I wanted to find the pressure at which Si2GeC (P-6m2) has a volume per atom of 18.87 Å³, give or take 0.30 Å³, and used rev-vdW-DF2 in VASP to get there. For this I'm restricted to runs at 0, 2, 4 and 8 GPa.

My first run was at 0 GPa, which gives 21.12 Å³. The result so far is too high, and pressure lowers the volume per atom. That points to 4 GPa, and the run there gave 14.87 Å³. The straight line through the last two results hits the target around 1.4 GPa. The closest setting is 2 GPa, and that gives 18.76 Å³. That is within the tolerance, so I stopped there.